So, for HfTiPb2O6 (Pmm2), we're looking for the biaxial strain in the (001) plane where the density comes out at 9.12 g/cm³, within 0.01 g/cm³. Each run is a PET-MAD-S 1.6+D3(BJ) calculation in UPET 0.3.1. Here the choice is fixed in advance: a run is possible at 0, +0.8, +1.6 and +2.4 % and at no other setting.

At +1.6 %, the first calculation comes out at 8.98 g/cm³. So far the result is too low. We know that stretching a crystal usually lowers its density. That points us to 0 %, which comes out at 9.12 g/cm³. So we are within the tolerance of the target and can stop here.